**Finding the biaxial strain in the (110) plane that gives NbTl3Se4 (I-43m) a chosen volume per atom**

Using SevenNet-0 in SevenNet, we look for the biaxial strain in the (110) plane at which NbTl3Se4 (I-43m) reaches a volume per atom of 32.21 Å³, allowing a deviation of 0.02 Å³. It is worth keeping in mind that the runs are limited to a fixed set of settings, namely -2, -1, 0, +1 and +2 %.

The first run, at 0 %, gives 32.48 Å³. Our current result is too high. We know from physics that stretching a crystal usually gives it more volume. This points to −1 % as the next setting, and the calculation gives 32.37 Å³. A linear estimate based on the last two runs places the target at roughly −2.5 %. At −2 %, the closest setting we can use, the result is 32.21 Å³. This agrees with the target within the tolerance, which concludes the search.